## Workflow record: minimum direct gap of SiGe (zinc blende) controlled by thickness of a hydrogen-capped film with (110) faces

This search looked for the thickness of a hydrogen-capped film with (110) faces that brought the minimum direct gap of SiGe (zinc blende) to 0.75 eV, with a tolerance of 0.04 eV, using PBEsol in GPAW. Calculations could be carried out only at 3.9, 7.8, 11.8 and 15.7 Å.

A first calculation was made at 3.9 Å. The result was 2.09 eV. A value that was too high came from the first run, which had used the setting at the end of the range. The search therefore continued with 11.8 Å on the only side left, and this run gave 0.88 eV.

The direction was right but the distance too short, so 15.7 Å was tried next and gave 0.77 eV. This value was accepted as within the tolerance, which ended the search.